### Searching crystals of space group P6_3/mmc that contain carbon for a wanted longitudinal speed of sound

Using PET-OMat-S in UPET, candidates among 9 crystals of space group P6_3/mmc that contain carbon are calculated one by one until one has a longitudinal speed of sound within 0.100 km/s of 6.858 km/s. For each candidate, earlier calculations provide the volume per atom:

| candidate | volume per atom (Å³) |
|---|---|
| Zr2RuC | 15.8 |
| Fe3GeC2 | 9.8 |
| C | 5.7 |
| Zr2VC | 16.3 |
| AlW3C2 | 12.5 |
| Zr2TaC | 17.2 |
| Zr2NbC | 17.4 |
| AlMo4C3 | 12.0 |
| Ti3CrC2 | 12.1 |

Earlier results for crystals of space group P6_3/mmc that contain carbon show that those with a larger volume per atom mostly have a lower longitudinal speed of sound. This guides the choice of the next candidate.

Candidate one, AlW3C2, has a longitudinal speed of sound of 5.243 km/s. Since the value is too low, the search moves to a smaller volume per atom. The choice is AlMo4C3 (12.0 Å³), which gives 6.903 km/s. That matches the target of 6.858 km/s, and the search stops after two runs.